Adjusting the biaxial strain in the (010) plane to reach a target strain normal to the plane in TiPdSi2 (Pmc2_1)

For TiPdSi2 (Pmc2_1), the aim was to find the biaxial strain in the (010) plane at which the strain normal to the plane reaches -2.70 %, to within 0.30 %. The calculations were made with PET-MAD-S 1.6 in UPET. Please keep in mind that the runs are restricted to -2, -1, +1 and +2 %.

The first run, at -2 %, gave 2.69 %. It is known that a crystal that is stretched in a plane usually gets thinner across it. As the value was too high, the next run used -1 %, and the result was 1.37 %.

A linear estimate from the last two runs places the target at about +2.1 %. I ran the nearest available setting, +2 %, and obtained -2.55 %. As this is within the tolerance, no further runs were needed. The search took three runs in total.

The following table summarises each run in turn, from first to last.

| strain (%) | normal strain (%) |
|---|---|
| -2 | 2.69 |
| -1 | 1.37 |
| 2 | -2.55 |